### Which of the crystals of space group I-4m2 that contain sulfur has the required density

Using GPAW at the PBEsol level, we looked for a crystal among 11 crystals of space group I-4m2 that contain sulfur whose density is 4.42 g/cm³, within 0.10 g/cm³, one calculation at a time.

The candidates with their known mean atomic mass:

```json
[
  {"candidate": "Zn2HgSe2S", "mean atomic mass (u)": 86.89},
  {"candidate": "SnPbSeS", "mean atomic mass (u)": 109.24},
  {"candidate": "KCdCuS2", "mean atomic mass (u)": 55.83},
  {"candidate": "HfSeSN2", "mean atomic mass (u)": 63.51},
  {"candidate": "MgZn2S3", "mean atomic mass (u)": 41.87},
  {"candidate": "YGeSbS4", "mean atomic mass (u)": 58.79},
  {"candidate": "ZrTiS4", "mean atomic mass (u)": 44.56},
  {"candidate": "GeAs2Te2S2", "mean atomic mass (u)": 77.40},
  {"candidate": "CuPtTeS", "mean atomic mass (u)": 104.57},
  {"candidate": "Cd3Te2S", "mean atomic mass (u)": 104.08},
  {"candidate": "ZnCd2Te2S", "mean atomic mass (u)": 96.24}
]
```

Among earlier results for crystals of space group I-4m2 that contain sulfur, those with a higher mean atomic mass mostly have a higher density, which guides the choice here.

The first candidate is HfSeSN2, with a density of 6.82 g/cm³.

The value is too high, so the next candidate, ZrTiS4, has a lower mean atomic mass (44.56 u). It yields 3.51 g/cm³.

A linear estimate from the last two points suggests a mean atomic mass near 49.77 u. The closest remaining candidate is KCdCuS2, at 55.83 u, giving 4.32 g/cm³.

That identifies the crystal sought, and no further candidates are needed.